### Screening of crystals that contain molybdenum for effective hole mass

For 10 crystals that contain molybdenum, the question is which one reaches an effective hole mass of 1.361 mₑ within 0.030 mₑ. One candidate after another is calculated with LDA, using VASP 6.6.1. Structural relaxation preceded the calculations and was carried out with PBE+D3(BJ).

Earlier calculations give the band gap of each candidate, as listed below.

```
candidate	structure	band gap (eV)
WMoSe2S2	P-6m2	0.75
W3MoTe4Se4	Cm	0.58
Mo2Se3S	P3m1	0.60
Mo4Te3Se5	Pm	0.55
MoSe2	R3m	0.67
W3MoS8	Pmm2	0.75
W3MoS6O2	Cm	0.76
MoTeSe	Pm	0.68
Mo3TeSe4S	Cm	0.64
W3MoTe3Se4S	Pm	0.60
```

For crystals that contain molybdenum, earlier results indicate that the effective hole mass is mostly smaller where the band gap is larger. This trend guides the choice.

First in line is WMoSe2S2. Its calculated effective hole mass is 0.763 mₑ. Because the last result is too low, W3MoTe4Se4 is chosen next for its smaller band gap, 0.58 eV. It yields 1.323 mₑ. A straight line through the last two results places the target at a band gap of about 0.57 eV. Of the remaining candidates, Mo4Te3Se5 comes closest (0.55 eV), and it gives 1.341 mₑ. Since its value falls within the tolerance, this crystal is the one sought.